The aim is to find the pressure at which Ba2SrO3 (P-3m1) has a density of 5.86 g/cm³ within 0.01 g/cm³, using PW91 calculations in GPAW. Runs are available only at 0, 1, 2, 3 and 4 GPa.

The first run, at 0 GPa, gives 5.58 g/cm³. The current value is too low, and pressure raises the density. This points to 2 GPa as the next setting. It gives 5.72 g/cm³. A straight line through the last two runs reaches the target at about 4.0 GPa. The nearest available setting, 4 GPa, gives 5.86 g/cm³. This meets the target of 5.86 g/cm³ within the allowed deviation. No further runs are needed.